Our goal was a volume per atom of 17.223 Å³, within 0.010 Å³, for VCrS4 (Cmmm). The question was which strain along [001] under uniaxial stress gave this, and we found out by calculation with SevenNet-l3i5 in SevenNet. We could only run calculations at 0, +1, +2 and +3 %, so we limited the search to these settings.

The first run, at 0 %, gave 16.970 Å³.

At this point the value was too low. We knew that stretching a crystal usually gives it more volume, so we chose +2 % as the next setting, on the side that this pointed to. It gave 17.135 Å³.

Using a linear estimate from the last two runs, we expected the target at about +3.1 %. The run at +3 %, the nearest available setting, gave 17.220 Å³.

The value lay within the tolerance, and the search was complete after three runs.